Which of 9 crystals of space group Cm that contain nitrogen has a band gap of 1.249 eV, within 0.100 eV? To answer this, we calculate the band gap with AM05 in VASP, one candidate at a time. These calculations start from structures that had been relaxed with PBEsol, not with the method used for the values themselves.

Each candidate's mean atomic mass is known in advance. The values are as follows.

```
candidate     mean atomic mass (u)
TaCrN2                       65.24
Sc2AlBN4                     22.97
Y3Al2GaIn2N8                 45.76
AlGa2BN4                     29.16
B2AsN                        27.64
ScGa2B3N6                    25.07
ScGa2In3N6                   51.08
CrMoN2                       43.99
ScAl3Ga2N6                   29.12
```

Among crystals of space group Cm that contain nitrogen, earlier results show a general pattern: where the mean atomic mass is higher, the band gap is mostly smaller. This helps guide the search.

The search starts with Sc2AlBN4, which gives 2.220 eV.

Too high. AlGa2BN4, with a higher mean atomic mass of 29.16 u, comes next. It yields 2.851 eV.

AlGa2BN4 does not behave as the rule of thumb predicts, since its result moved away from the target. So other factors besides the mean atomic mass play a part, and the search continues. Since that's too high, we look for a higher mean atomic mass. For ScGa2In3N6 the mean atomic mass is 51.08 u, and the result is 0.906 eV.

A linear estimate from the two most recent results suggests a mean atomic mass of roughly 47.21 u. The closest candidate left is Y3Al2GaIn2N8, at 45.76 u, which yields 1.264 eV.

With this result the search ends: this crystal is the one that was looked for.